## Screening of crystals that contain cadmium for a specified formation energy

The aim was to find, among 12 crystals that contain cadmium, a crystal whose formation energy equals −0.3933 eV/atom to within 0.0200 eV/atom. Each candidate was calculated in turn using MS2 in VASP. The volume per atom of each candidate, as obtained in earlier calculations, appears in the table below.

```
candidate          volume per atom (Å³)
Cd5HgTe3S3 (P3m1)                29.870
HgCdSe2 (P-4m2)                  28.980
Mg2TlCd (F-43m)                  22.933
Cd3Pd2 (P-3m1)                   19.389
Rb2CdI4 (I4/mmm)                 45.959
CdPbSe2 (P4/mmm)                 25.857
CdBi2 (I4_122)                   33.138
CdNi2Ru (Heusler)                13.259
CdGeSe2 (P4/mmm)                 22.142
CdPbSe2 (P-4m2)                  33.814
CdAs2 (I4_122)                   24.926
CaCd2 (I4/mmm)                   24.999
```

In previous work on crystals that contain cadmium, crystals with a larger volume per atom were found for the most part to have a lower formation energy. This observation informed the order in which candidates were examined.

The initial candidate was Rb2CdI4, whose formation energy came out at −1.2397 eV/atom. To raise the value, a candidate with a smaller volume per atom was selected. HgCdSe2, with 28.980 Å³, gave −0.3724 eV/atom. A linear estimate based on the two latest results puts the target near a volume per atom of 29.389 Å³. The nearest remaining candidate is Cd5HgTe3S3, with 29.870 Å³, which yielded −0.3802 eV/atom. This crystal thus satisfies the target of −0.3933 eV/atom and concludes the search.